Using UPET with PET-MAD-S 1.6, I determine which of 11 crystals of three elements has a maximum zone-centre phonon frequency without LO shift of 130 cm⁻¹, to within 20 cm⁻¹, by calculating one candidate after another. The table below lists the mean nearest-neighbour distance of each candidate, taken from earlier calculations.

```
candidate  structure  mean nearest-neighbour distance (Å)
LiCdCu2     P6_3/mmc                                 2.52
LiBiSe2         R-3m                                 2.87
TiMoC          I-4m2                                 2.05
CdPbTe2         P3m1                                 2.91
AlGa2As3        P3m1                                 2.45
AgSiPb      P6_3/mmc                                 2.91
ScTi2N3         Immm                                 2.13
Al6AsN5         P3m1                                 1.94
Au2SnS3         Imm2                                 2.41
Zr2SiC          Pmmn                                 2.38
Sc6InN7         Immm                                 2.24
```

For crystals of three elements, earlier results show the mean nearest-neighbour distance and the maximum zone-centre phonon frequency without LO shift mostly moving in opposite directions: a larger mean nearest-neighbour distance, a lower maximum zone-centre phonon frequency without LO shift. I choose the candidates with this in mind. The first candidate is LiBiSe2, which gives 227 cm⁻¹. The last value is too high. I continue with CdPbTe2, whose mean nearest-neighbour distance of 2.91 Å is larger, and get 140 cm⁻¹. This is the crystal sought. The search is complete.